Target volume per atom among crystals that contain scandium

This page records a search among 13 crystals that contain scandium for a volume per atom of 15.62 Å³, with a tolerance of 0.50 Å³. Each candidate is calculated in turn with SCAN in VASP 6.6.1.

We already have the mean atomic mass for all the candidates. It is given in the table below.

\begin{tabular}{lr}
\hline
candidate & mean atomic mass (u) \\
\hline
Sc2AlGaN4 (I-4) & 30.33 \\
ScIn5N6 (P31m) & 58.59 \\
ScGaB2N4 (P-42m) & 24.04 \\
ScAlGaN3 (I4mm) & 30.61 \\
Sc3Al3Ga2Ni (P-62m) & 45.99 \\
ScAuTe2 (R-3m) & 124.28 \\
YScGa2N4 (I-4) & 41.17 \\
ScN (P6\_3/mmc) & 29.48 \\
Sc2SeS (R-3m) & 50.24 \\
ScNi (CsCl type) & 51.82 \\
ScAl2InO6 (Cm) & 30.97 \\
ScN (zinc blende) & 29.48 \\
LuScAl2Se6 (P2\_1/c) & 74.77 \\
\hline
\end{tabular}

For crystals that contain scandium, previous results suggest that the volume per atom is usually larger when the mean atomic mass is higher. This steers the search.

The first candidate is ScAlGaN3, and its volume per atom comes out as 9.79 Å³.

Too low, then, so we look for a higher mean atomic mass and pick ScNi (51.82 u). The result is 15.47 Å³.

This is the crystal in question, found after two runs.